On the biaxial strain in the (0001) plane required for a prescribed volume per atom of Al2SeS (P-6m2)

Calculations with LDA in Quantum ESPRESSO 7.5 are used to find the biaxial strain in the (0001) plane at which the volume per atom of Al2SeS (P-6m2) is 21.1 Å³, within 0.1 Å³. The set of settings at which runs are possible is limited to -3.6, -2.4, -1.2 and 0 %.

At 0 %, the first calculation yields 22.3 Å³. The current value is too high. It is known that stretching a crystal usually gives it more volume. The search therefore moves to -2.4 %, which yields 21.5 Å³.

A straight line through the last two runs reaches the target at about -3.6 %. The nearest available setting, -3.6 %, gives 21.1 Å³. This value meets the target of 21.1 Å³ within the tolerance, and no further run is needed.